# Search over strain along [100] under uniaxial stress for the target minimum direct gap of Ga3AlAs4 (I-42m)

This memo records a search for the strain along [100] under uniaxial stress at which Ga3AlAs4 (I-42m) has a minimum direct gap of 1.304 eV, within 0.009 eV, using HSE06@PBE in GPAW. Structural relaxation was done separately, with PBEsol, prior to these calculations. Runs are available only at the following settings: 0, +1, +2 and +3 %.

A first calculation at 0 % returns 1.490 eV. First run at an extreme setting: value too high. Remaining settings are all on one side. Next run: +1 %, result 1.431 eV. The last two runs, joined by a straight line, give an estimate of about +3.2 %. The next run is at +3 %, the nearest setting available, and gives 1.301 eV. The target of 1.304 eV is met within tolerance, and the search stops here.